Using rVV10 in VASP 6.6.1, we calculate the minimum direct gap of 11 crystals that contain bismuth one by one until we find a value within 0.010 eV of 0.261 eV.

From earlier calculations, the formation energy of each candidate is already known:

```
candidate    structure  formation energy (eV/atom)
GeBi3SbSe7        P3m1                      -0.335
BiTeS2              C2                      -0.228
InBiTe2Se          R3m                      -0.289
TaPb2BiO6         Pmm2                      -1.884
Al2Bi2Te3S3         Pm                      -0.443
GeBiSbS4           R3m                      -0.382
GeBi4Te7         P-3m1                      -0.205
GeBi2Te4          R-3m                      -0.188
GeBi3SbTe7        P3m1                      -0.184
In2Bi2Te3S3         Pm                      -0.351
GeBi2Sb2Te7       P3m1                      -0.163
```

Among crystals that contain bismuth, a higher formation energy has mostly gone with a smaller minimum direct gap in earlier results, and this guides which candidate to try next.

The first candidate is InBiTe2Se, and its minimum direct gap comes out at 0.470 eV.

Since the value is too high, the next choice is GeBi2Sb2Te7, whose formation energy of -0.163 eV/atom is higher. It yields 0.255 eV.

The calculation for GeBi2Sb2Te7 gives 0.255 eV, which meets the target. We stop here after two runs.